Which of these 12 crystals of space group P2/m has a Young's modulus of 67 GPa, within 10 GPa? Each candidate is calculated in turn, with PET-OMat-S in UPET. The table lists the mean nearest-neighbour distance of each candidate. The values come from earlier calculations.

```
candidate     mean nearest-neighbour distance (Å)
HfV7N8                                      2.040
Hf4Si3Ge                                    2.704
ScAl2InN4                                   2.122
HfNb2VN4                                    2.174
MnFe2Pt3                                    2.649
ZrTi2VN4                                    2.135
Ir2RuWO8                                    1.976
TaW7                                        2.754
Cu2Au3Pd2Si3                                2.484
Nb3W                                        2.820
Fe2CoNi                                     2.434
LuScBiP                                     2.798
```

Earlier data on crystals of space group P2/m help here. Those with a larger mean nearest-neighbour distance tend to have a lower Young's modulus. So the mean nearest-neighbour distance points to the next candidate. For HfV7N8, the first candidate, the calculation gives 337 GPa. Since the result is too high, the next candidate has a larger mean nearest-neighbour distance. This is LuScBiP, with 2.798 Å. Its result: 63 GPa. The result is within the tolerance. The search ends with this crystal.